The task is to pick out, from 9 films that contain tantalum, a crystal whose net spin moment per atom is 0.51 μB within 0.02 μB. Each candidate is calculated in turn with r2SCAN, using VASP 6.6.1. The structures used here come from an earlier relaxation with PBEsol, not with the method used for these values.

We already have the density of states near the Fermi level of each candidate from earlier calculations. I have listed them here:

```
candidate         crystal structure                     film  DOS within 0.2 eV of the Fermi level (states/eV per atom)
Ta5Al6Co9(0001)                   –  10 Å, Al at the surface                                                       0.36
Ta5Co9Ag6(0001)                   –  10 Å, Ag at the surface                                                       0.48
Hf3TiTa2Si4(100)                  –  14 Å, Ti at the surface                                                       0.53
TaCo3(0001)                    R-3m                   16.4 Å                                                       0.55
TaVN2(11-20)                  P-6m2                    5.7 Å                                                       0.36
Ta2VN3(10-10)                     –    8 Å, V at the surface                                                       0.36
TiTa2(110)                        –  14 Å, Ti at the surface                                                       1.19
TaVN(100)                    P4/nmm                    6.1 Å                                                       0.48
Ta6Cr4C5(11-20)                   –   8 Å, Cr at the surface                                                       0.69
```

For films that contain tantalum, earlier results suggest that the density of states near the Fermi level and the net spin moment per atom mostly rise together: a higher density of states near the Fermi level tends to mean a larger net spin moment per atom. I chose the candidates with this in mind. Starting with TaVN(100), the result was 0.32 μB. The value is too low, so the next choice was Ta6Cr4C5(11-20), whose density of states near the Fermi level is higher at 0.69 states/eV per atom. It came out at 0.61 μB. Drawing a straight line through the last two results, the target should lie near a density of states near the Fermi level of 0.62 states/eV per atom. The closest remaining candidate is TaCo3(0001) (0.55 states/eV per atom), which gave 0.52 μB. Since that is close enough to 0.51 μB, this crystal is the one the search was meant to find, and the search ends after three runs.